Which of 11 point defects in crystals that contain aluminium had a gap between filled and empty levels of 4.019 eV, within 0.200 eV? To find out, we calculated the gap between filled and empty levels of one candidate at a time, using HSE06 in the unnamed code. For each candidate, the change in volume per atom was available from earlier calculations, and we gathered these values into the table below.

| candidate | crystal structure | defect | change in volume (%) |
|---|---|---|---|
| Al4Ga2Sb5As | P3m1 | Si-doped, cell of 48 atoms | 0.0 |
| Al4Ga2As3P3 | P3m1 | Be-doped, cell of 48 atoms | -1.1 |
| BaLaAlS4 | P2_1/m | Si-doped, cell of 28 atoms | -1.1 |
| Al4Ga2P3N3 | P3m1 | Sn-doped, cell of 48 atoms | 1.1 |
| LaAlO3 | R-3c | Co-doped, cell of 40 atoms | 1.2 |
| NbAlO4 | C2/m | S-doped, cell of 48 atoms | 2.5 |
| Al6C3N2 | R-3m | Ga-doped, cell of 44 atoms | 0.3 |
| Ti4AlN3 | P6_3/mmc | 25% In | 1.3 |
| Al2O3 | R-3c | Ir-doped, cell of 40 atoms | 2.0 |
| CaAl2O4 | P2_1/m | Hg-doped, cell of 56 atoms | 3.2 |
| AlBiO3 | R3c | 25% Sb | 1.3 |

We used a trend seen in earlier results for point defects in crystals that contain aluminium: those with a larger change in volume per atom mostly had a larger gap between filled and empty levels. This guided which candidate we picked. As the first candidate we took Ga-doped Al6C3N2. The result was 0.329 eV. This was too low, so next we chose a crystal with a larger change in volume per atom: S-doped NbAlO4, whose change in volume per atom is 2.5 %. It gave 4.092 eV. The value lay within the tolerance, so this crystal was the one, and the search was complete after two runs.